Finding the biaxial strain in the (11-20) plane that gives ScGaN2 (P3m1) a chosen volume per atom

The question is which biaxial strain in the (11-20) plane brings the volume per atom of ScGaN2 (P3m1) to 12.75 Å³, within 0.03 Å³. Calculations with PET-OMAD-S in UPET answer it. Runs are possible only at -2, -1, 0, +1 and +2 %.

Run one is at −1 %. It gives 12.64 Å³. The value so far is too low. It is known that stretching a crystal usually gives it more volume. This points to +1 %. The run there gave 12.91 Å³.

A straight line through the last two results points to roughly −0.2 %. The next run uses 0 %, the nearest setting. It yields 12.77 Å³. This is close enough to 12.75 Å³. The search is complete.